For KNbO3 (R3m), the band gap depends on pressure. Which value gives 1.862 eV, within 0.010 eV? PW91 calculations in SIESTA 5.4.2 decide. The choice of settings is fixed. Calculations can be done at 0, 2, 4 and 6 GPa, and at no other values.

First try: 0 GPa. This gives 2.109 eV. The first run used the setting at one end of the range. Its result was too high. Only settings on one side remain, so 2 GPa comes next. It gives 2.001 eV. A straight line through the last two runs reaches the target near 4.6 GPa. The closest available setting is 4 GPa. It gives 1.939 eV. The linear estimate from the last two runs is 6.5 GPa. Nearest to that is 6 GPa, which gives 1.860 eV. The result matches 1.862 eV within the tolerance. We stop here.